## Finding the pressure that gives Si3Sn (P3m1) a target volume per atom

The aim is to find the pressure at which Si3Sn (P3m1) has a volume per atom of 23.628 Å³ (tolerance 0.050 Å³). Calculations were run with PET-OMat-S in UPET. The available settings are limited to 0, 1, 2 and 3 GPa.

Run 1 is at 0 GPa and gives 23.932 Å³. It is known that pressure lowers the volume per atom. As the value at this point was too high, 2 GPa was chosen next and returned 23.275 Å³. A straight line through the last two runs reaches the target at about 0.9 GPa. The nearest available setting is 1 GPa, which gives 23.594 Å³. As this is close enough to the target of 23.628 Å³, no further runs were needed.